The question is simple to state: what share of Ga replaced by Al gives Ga2TeS2 (I4_1md) a volume per atom of 24.908 Å³, to within 0.020 Å³? Calculations with PBEsol in SIESTA provide the answer. I can only run the calculation at the following settings: 0, 25, 50, 75 and 100 %.

I begin at 50 %, which gives 25.174 Å³.

The value so far is too high, but I do not yet know which way to go. A second run at 75 % gives 25.042 Å³.

The change was in the right direction, though not large enough. A run further on, at 100 %, yields 24.920 Å³.

With this I have reached 24.908 Å³ within the tolerance, after three runs in all.